At which strain along [100] under uniaxial stress does YTaO4 (C2/m) have a minimum direct gap of 4.319 eV, within 0.007 eV? To find out, we run PBE calculations in VASP at several settings. Here the available settings are -3, -2, -1 and 0 %, and results exist for no others.

A first calculation at -3 % yields 4.210 eV. We started at one end of the available settings, and the value there is too low. Only the settings on the opposite side can help, so the next run uses -2 % and yields 4.268 eV. The linear estimate from the last two runs is about -1.1 %, so the next run is at the nearest available setting, -1 %. It gives 4.319 eV. This is within the tolerance, so the search ends here after three runs.